**Matching a target Debye temperature within a set of crystals that contain arsenic**

This search examines 10 crystals that contain arsenic for a Debye temperature of 464 K, with a tolerance of 6 K. Each candidate is calculated individually with PET-MAD-S 1.6, using UPET 0.3.1. For each candidate, the volume per atom is available from earlier calculations. The values are as follows.

| candidate | volume per atom (Å³) |
|---|---|
| Al5In2SbAsP5 (Cm) | 23.375 |
| TaWMo2As4 (Pmm2) | 16.479 |
| In3BAs2P2 (Cm) | 22.794 |
| Ca3Ag3As2P (P-6) | 20.845 |
| Al7As5P2 (R3m) | 22.220 |
| BeGeAs2 (I-42d) | 19.908 |
| WMoAs2P2 (Cm) | 16.049 |
| Ga3SbAsP (Imm2) | 23.803 |
| AlGa2InBi2As2 (Pm) | 28.667 |
| Al3Sb2As (Imm2) | 27.200 |

Earlier results for crystals that contain arsenic show that those with a larger volume per atom mostly have a lower Debye temperature. This guides the choice of candidates. The first candidate is Al5In2SbAsP5, with a calculated Debye temperature of 371 K. The value is below the target. A smaller volume per atom is therefore sought, and BeGeAs2 (19.908 Å³) is calculated next, giving 395 K. Since the result is too low, the search moves to a smaller volume per atom. The candidate WMoAs2P2, whose volume per atom is 16.049 Å³, gives 461 K. It is thus the crystal that was sought, and the search ends here.